The question was at which pressure the lattice parameter c of Sr2ZrHfO6 (P4/mmm) came to 3.99 Å, within 0.01 Å. This was answered by PBEsol calculations in VASP 6.6.1. The runs were limited to 0, 5, 10 and 20 GPa. No other settings were possible.

A first calculation at 0 GPa gave 4.11 Å. Result too high. Because pressure usually shortens the lattice parameters, the search moved to 10 GPa, which returned 4.04 Å. Fitting a straight line to the last two runs gave about 17.1 GPa. The closest setting on hand, 20 GPa, was run next and gave 3.99 Å. The result lay within the tolerance, so the search stopped there.